The question was at which share of Al replaced by Be the lattice parameter a of Al3SbAs2 (P3m1) comes to 4.136 Å, within 0.005 Å. We answered it with PBE calculations in VASP 6.6.1. The calculations are limited to 0, 3.7, 8.33 and 16.67 %.

The first run, at 16.67 %, gave 4.075 Å. The search began at an extreme setting. That run gave a value below the target. All remaining candidates therefore lie on one side. The next run, at 8.33 %, gives 4.108 Å. The last two runs define a straight line that meets the target at roughly 1.3 %. The nearest setting we could use was 0 %, and it gave 4.171 Å. A straight line through the last two runs reaches the target at about 4.6 %. The nearest available setting is 3.7 %, which gave 4.139 Å. This lies within the tolerance of the target value. No further runs are needed.